The search covers 8 crystals that contain fluorine, with the goal of a static permittivity of 6 to within 1. Candidates are calculated one by one with PBE+D3(BJ) as implemented in VASP.

Values of the band gap for the candidates are known from earlier calculations and are collected below.

\begin{tabular}{lrr}
\hline
candidate & structure & band gap (eV) \\
\hline
MgB2F8 & P-3m1 & 8.20 \\
RbZnF3 & cubic perovskite & 3.70 \\
PbF4 & I4/mmm & 1.89 \\
SbOF & Pna2\_1 & 3.44 \\
GeF4 & I4/mmm & 3.70 \\
ZrHfCl4F4 & P2 & 4.00 \\
SbOF & Pnma & 3.21 \\
AlOF & Pmmn & 5.58 \\
\hline
\end{tabular}

Among crystals that contain fluorine, a larger band gap has mostly gone with a lower static permittivity in earlier results, and the search makes use of this.

The first candidate is PbF4, whose static permittivity comes out as 10.

The value exceeds the target. The next choice is SbOF (Pnma), which has a larger band gap of 3.21 eV, and the calculation gives 20.

With SbOF (Pnma), the result moves away from the target rather than toward it. The band gap is evidently not all that counts, and further candidates are needed. Since the result is above the target, a crystal with a larger band gap is chosen next. This is AlOF, whose band gap is 5.58 eV, and its result is 6.

Since this result is within the tolerance of the target value, the search among the candidates is complete.